We run GPAW with HSE06@PBE at several values of the biaxial strain in the (001) plane until the minimum direct gap of GaAs (zinc blende) lies within 0.010 eV of 1.443 eV. A relaxation with PBEsol precedes these calculations and fixes the structures. The setup permits runs at -4.5, -3, -1.5 and 0 %. No intermediate or further settings enter the calculation.

We begin with a run at 0 %. It gives 1.247 eV.
The value from the first run is too low. That run used an extreme setting, so the search moves to the one side left open and tries −1.5 %. The result is 1.332 eV.
A straight line through the two latest runs points to about −3.5 %. The closest available setting, −3 %, returns 1.398 eV.
A straight line through the last two runs reaches the target at about −4.0 %. The nearest available setting is −4.5 %, and it gives 1.444 eV.
The result meets the target of 1.443 eV within the tolerance, so the search stops here.